# Search among crystals of space group P-43m by transverse speed of sound

Which of 10 crystals of space group P-43m has a transverse speed of sound of 3.5 km/s, within 0.1 km/s, is determined by calculating the transverse speed of sound for one candidate at a time with SevenNet-l3i5 in SevenNet. Each candidate is listed below with its known mean atomic mass.

| candidate | mean atomic mass (u) |
|---|---|
| Rb4MoS4 | 62.90 |
| AlIn3Bi4 | 150.92 |
| Ga3InSb4 | 101.38 |
| In4P3N | 70.78 |
| B4P3N | 18.77 |
| Mn8Ru4Si3Ge | 62.54 |
| Ga3InN4 | 47.50 |
| Al4P3N | 26.86 |
| Ga4P3N | 48.23 |
| Cd4Te3Se | 113.93 |

A trend is known from earlier results for crystals of space group P-43m: a higher mean atomic mass mostly goes with a lower transverse speed of sound. It is applied here to guide the choice. The first candidate is B4P3N, with a calculated transverse speed of sound of 6.4 km/s. As the last value lies above the target, In4P3N, with a higher mean atomic mass of 70.78 u, follows. It yields 2.3 km/s. A straight-line estimate through the last two results gives a mean atomic mass of about 55.56 u. The nearest remaining candidate, Mn8Ru4Si3Ge at 62.54 u, yields 2.2 km/s. The result for Mn8Ru4Si3Ge moved away from the target, against the rule of thumb, so the mean atomic mass is not all that counts. The search is continued. With the result too low, Al4P3N is calculated next, as its mean atomic mass of 26.86 u is lower. The value obtained is 3.8 km/s. By linear estimate, the target corresponds to a mean atomic mass of about 33.55 u. The next candidate is therefore Ga3InN4, whose mean atomic mass is 47.50 u. It gives 3.5 km/s. The crystal sought is thereby found, and no further candidates are examined.